Problem: find the biaxial strain in the (001) plane at which the effective hole mass of Ge8Se7S (Pm) reaches 0.393 mₑ within 0.006 mₑ. The effective hole mass is calculated with rev-vdW-DF2 in VASP. Runs can be performed at -1.5, 0, +1.5 and +3 %, and at no other setting.

The search begins at 0 %, where the value obtained is 0.414 mₑ.
This is too high. A single run does not show the direction of change, so a second run is made at -1.5 %, giving 0.395 mₑ.
The tolerance is met, and no further runs are needed. The search took two runs.